## Matching the volume per atom of Si (Ia-3) to a goal through the pressure

The question here is at which pressure the volume per atom of Si (Ia-3) reaches 17.51 Å³, within 0.04 Å³. We answer it with WC calculations in GPAW. The available settings are limited to 0, 1.5, 3 and 4.5 GPa.

Starting at 0 GPa, the result is 18.07 Å³. Our current value is too high, and pressure lowers the volume per atom. The search therefore moves to 3 GPa, which gives 17.50 Å³. That is within the tolerance, so the search ends here.